This section describes how I searched for the share of Ag replaced by Cu at which the lattice parameter a of Ag (fcc) equals 3.552 Å within 0.020 Å, with calculations at the PBEsol level in the unnamed code. Only 0, 25, 62.5, 75 and 100 % can be used as settings.

At 0 %, the first calculation yields 4.053 Å.
First run: an extreme setting, and the value is too high. There is nothing further out in that direction, so the search moves the other way. 25 % gives 3.949 Å.
Since the last step did not go far enough, I moved on to 75 % and obtained 3.705 Å.
The last step went in the right direction but not far enough, so I continued to 100 %. It gives 3.565 Å.
This falls within the tolerance, which ends the search after four runs.